## Looking among crystals that contain calcium for one with a given density

Here 14 crystals that contain calcium are screened for a density of 3.682 g/cm³, with a tolerance of 0.200 g/cm³, by calculating one candidate after the other with PBEsol in the unnamed plane-wave code.

The mean atomic mass is already known for every candidate and is listed below.

<table>
<tr><th>candidate</th><th>structure</th><th>mean atomic mass (u)</th></tr>
<tr><td>Ca2AuBrO2</td><td>R-3m</td><td>64.8</td></tr>
<tr><td>BaCaPb4</td><td>Pnma</td><td>167.7</td></tr>
<tr><td>CaAl2Ge2</td><td>P-3m1</td><td>47.9</td></tr>
<tr><td>Ca3VSe4</td><td>Pm-3m</td><td>60.9</td></tr>
<tr><td>SrCa4</td><td>I4/m</td><td>49.6</td></tr>
<tr><td>CaIn2Te4</td><td>I-4</td><td>111.4</td></tr>
<tr><td>CaCuAuSn2</td><td>P-1</td><td>107.6</td></tr>
<tr><td>CaMg2Hg3O6</td><td>C2/m</td><td>65.5</td></tr>
<tr><td>CaZn5Cd2O8</td><td>P3m1</td><td>45.0</td></tr>
<tr><td>CaHfF6</td><td>Fm-3m</td><td>41.6</td></tr>
<tr><td>CsCaF3</td><td>cubic perovskite</td><td>46.0</td></tr>
<tr><td>Ca2NiH4</td><td>Cmmm</td><td>20.4</td></tr>
<tr><td>CaZrF6</td><td>Fm-3m</td><td>30.7</td></tr>
<tr><td>CaTiF6</td><td>Fm-3m</td><td>25.2</td></tr>
</table>

Earlier results for crystals that contain calcium show that those with a higher mean atomic mass mostly have a higher density, which helps guide the choice of the next candidate.

1. For the first candidate, CaIn2Te4, the calculated density is 5.326 g/cm³.
2. As the result lies above the target, the search continues with CaMg2Hg3O6, where the mean atomic mass is lower at 65.5 u, and obtains 7.550 g/cm³.
3. The result for CaMg2Hg3O6 moved away from the target, against the rule of thumb, so the mean atomic mass is evidently not all that matters. The search continues regardless. As the result lies above the target, the search continues with Ca2NiH4, where the mean atomic mass is lower at 20.4 u, and obtains 2.837 g/cm³.
4. The last two results, joined by a straight line, suggest a mean atomic mass of about 28.5 u. That makes CaZrF6 the next choice, with 30.7 u, and it returns 2.643 g/cm³.
5. This is a step away from the target for CaZrF6, which the rule of thumb did not predict, so the mean atomic mass is not the whole story. The search continues with the remaining candidates. As the result lies below the target, the search continues with CaAl2Ge2, where the mean atomic mass is higher at 47.9 u, and obtains 3.760 g/cm³.

This crystal fits the requirement, so no further candidates need to be checked.